Search over biaxial strain in the (100) plane for a target density of B2AsN (P-4m2)

Target: a density of 4.838 g/cm³ (tolerance 0.020 g/cm³) for B2AsN (P-4m2), to be reached by adjusting the biaxial strain in the (100) plane. Method r2SCAN, code VASP. Only the settings -1, 0, +1 and +2 % are available for runs.

A first calculation at +2 % yields 4.634 g/cm³. The result so far is too low, and stretching a crystal usually lowers its density. This points to +1 %. Result: 4.714 g/cm³. A linear estimate from the last two runs puts the target near -0.5 %. The next run is at -1 %, the closest setting available, and gives 4.877 g/cm³. The target is bracketed by -1 % and +1 %. Running at 0 %, in between, gives 4.795 g/cm³. Between the neighbouring settings -1 % and 0 % the result passes through 4.838 g/cm³, yet neither is within tolerance. The nearer of the two is -1 %, giving 4.877 g/cm³. The linear estimate for the target is about -0.5 %.

All runs described above are listed below in the order in which they were made.

\begin{tabular}{lr}
\hline
strain (\%) & density (g/cm³) \\
\hline
2 & 4.634 \\
1 & 4.714 \\
-1 & 4.877 \\
0 & 4.795 \\
\hline
\end{tabular}